Search over strain along [1-100] under uniaxial stress for a set density of Al2TeC (R3m)

Goal for Al2TeC (R3m): find the strain along [1-100] under uniaxial stress that gives a density of 4.325 g/cm³, to within 0.004 g/cm³. Runs are done in Quantum ESPRESSO at the PBEsol level. The available settings are -3, -2, -1 and 0 %, and no others can be run.

At 0 % the result is 4.242 g/cm³. So far the value is too low. Known from physics: stretching a crystal usually lowers its density. Next run uses -1 % and gives 4.266 g/cm³. Straight-line estimate: -3.5 %. The run at -3 %, nearest to it, yields 4.323 g/cm³. This meets the target of 4.325 g/cm³. Search ends.